At what pressure does the density of AlP (wurtzite) come to 2.407 g/cm³, within 0.010 g/cm³? Calculations with PET-OMAD-S in UPET 0.3.1 answer this. The available settings are limited to 0, 2, 4 and 8 GPa.

At 0 GPa, the first calculation yields 2.349 g/cm³. Our current value is too low, and pressure raises the density. The search therefore moves to 4 GPa, which gives 2.456 g/cm³. A straight line through the last two runs reaches the target at about 2.2 GPa. The nearest setting available is 2 GPa, which gives 2.405 g/cm³. This is close enough to the target, and no further runs are needed.